**Tuning the density of Al2Ga3N5 (Cm) by share of Ga replaced by In**

The share of Ga replaced by In required for Al2Ga3N5 (Cm) to have a density of 5.65 g/cm³, within a tolerance of 0.04 g/cm³, is found through a series of PBEsol calculations in VASP 6.6.1. Calculations are available only at the settings 0, 33.3, 66.7 and 100 %.

A first calculation at 100 % yields 5.86 g/cm³. The value from the first run, made at the end of the available range, is too high. The search accordingly moves to the settings that remain on one side, beginning with 33.3 %, which gives 5.36 g/cm³. Following a straight line through the two latest results leads to about 72 %. The nearest setting, 66.7 %, produces 5.65 g/cm³. This value lies within the tolerance of the target, so the search stops here.